For Na2CrNiF7 (Imma), the question is which biaxial strain in the (001) plane yields a volume per atom of 12.02 Å³ within 0.01 Å³. Calculations with PBEsol, carried out in VASP, provide the answer. No settings other than -1.5, -1, -0.5 and 0 % were considered in the runs.

The search opens with a run at 0 %, which gives 12.22 Å³. The current value is too high, and the physics offers a clear guide here: stretching a crystal usually gives it more volume. Following this, the search turns to -1 %, where the value is 12.08 Å³.

A straight line through the last two runs reaches the target at about -1.43 %. The nearest available setting is -1.5 %, which gives 12.01 Å³. With the result now inside the tolerance, the search ends. It required three runs in all.